For TlSbPBr (R3m), we are looking for the biaxial strain in the (0001) plane that gives a volume per atom of 27.581 Å³ within 0.020 Å³. Each run is a PET-OMAD-S calculation in UPET. For now, the set of settings we can run is limited to -0.8, 0, +0.8 and +1.6 %.

First up is the run at 0 %, which gives 27.453 Å³. So far the result is too low. Since stretching a crystal usually gives it more volume, we moved to +1.6 % next, and that gave 27.739 Å³. From the last two points, a straight line hits the target at roughly +0.72 %. The closest setting on offer is +0.8 %, with a result of 27.593 Å³. That result falls inside the tolerance, which completes the search.

For reference, the full set of runs follows in the order they were carried out.

```
strain (%)  volume per atom (Å³)
0                         27.453
1.6                       27.739
0.8                       27.593
```